I ask at which strain along [1-100] under uniaxial stress the maximum zone-centre phonon frequency without LO shift of SnSe2 (CdI2 type) reaches 242.50 cm⁻¹, within 0.50 cm⁻¹, and answer it with PBE+D3(BJ) calculations in VASP. The available settings are limited to -2, -1, 0, +1 and +2 %. No other settings can be run.

I start at -2 % and obtain 244.64 cm⁻¹. The first run used a setting at one end of the available range, and its result was too high. Only the settings on one side of it are left, so I run -1 % next. It gives 242.41 cm⁻¹. This is within the tolerance, so I stop here.